Calculations with PET-MAD-S 1.6+D3(BJ) in UPET 0.3.1 are used to find a suitable share of Cl replaced by Br for TiCl2F2 (Cmmm). The target is a lattice parameter b of 15.53 Å. The tolerance is 0.07 Å. Only the settings 0, 33.3, 66.7, 83.3 and 100 % are available for runs.

The first run is at 100 %. It gives 15.98 Å. An extreme setting was used first. Its result is too high. This leaves the settings on one side only. The workflow selects 83.3 % from them and obtains 15.85 Å. A straight line through the last two runs reaches the target at about 42 %. The nearest available setting is 33.3 %. The run at 33.3 % gives 15.31 Å. Fitting a straight line to the last two runs gives an estimate of 54 %. The run is made at 66.7 %, the nearest available setting. The result is 15.65 Å. No available setting meets the tolerance. The neighbouring settings 33.3 % and 66.7 % give results on either side of 15.53 Å. Of the two, 66.7 % comes closest, with 15.65 Å. Linear interpolation places the target near 55 %.